### Which of the crystals of two elements has the band gap we want

The task is to find, among 11 crystals of two elements, a crystal with a band gap of 4.5 eV, to within 0.2 eV, calculating one candidate at a time with HSE03 in VASP 6.6.1. The starting point is a set of structures relaxed with r2SCAN, a different method from the one behind these results.

Here is the mean atomic mass for each candidate, known before we start:

| candidate | structure | mean atomic mass (u) |
|---|---|---|
| ZnSe | wurtzite | 72.2 |
| Si13Sn | R3 | 34.6 |
| Ga2S3 | Cc | 47.1 |
| TiO2 | Pnma | 26.6 |
| BiSb | P4/mmm | 165.4 |
| GeC | wurtzite | 42.3 |
| ZrO2 | P4_2/nmc | 41.1 |
| AgBr | rock salt | 93.9 |
| Na2S | antifluorite | 26.0 |
| InTe | NiAs type | 121.2 |
| Na2Se | antifluorite | 41.7 |

For crystals of two elements, earlier results show that the mean atomic mass and the band gap mostly move in opposite directions, with a higher mean atomic mass going along with a smaller band gap, and that guides the search. First up is Ga2S3, which gives 2.8 eV. Since that is too low, TiO2, with a lower mean atomic mass of 26.6 u, is next. Result: 4.4 eV. This is the one we wanted, and the search ends after two runs.